For BeS (zinc blende), what biaxial strain in the plane normal to [001] gives an energy above the undeformed crystal of 3.4 meV/atom within 0.8 meV/atom? Calculations with r2SCAN, done in the unnamed code, will tell us. The available settings are -3, -2.5, -2, -1.5 and -0.5 %. Any answer therefore has to be one of these values.

Our first calculation is at -0.5 %. The result is 0.4 meV/atom. The result so far is too low. Since the energy rises as the crystal is deformed further, the next setting should lie on the side that corrects this, so we ran -2 %, which gave 6.8 meV/atom.

Since the target falls between what we got at -2 % and at -0.5 %, the next run is at -1.5 %, in between. The result is 3.8 meV/atom. The value is within the tolerance, which completes the search after three runs.